To find the pressure that brings the lattice parameter c of InBi3S6 (R3m) to 55.753 Å (within 0.060 Å), I ran a series of MACE-MPA-0+D3(BJ) calculations with MACE 0.3.16. The settings available are 0, 0.5, 1 and 1.5 GPa. No other values can be run.

The first run, at 0.5 GPa, gives 55.289 Å.

At this point the result is too low. The physics helps here: pressure usually shortens the lattice parameters. So 0 GPa is the sensible next step, and it returns 55.748 Å.

That meets the target within the tolerance, and the search ends here.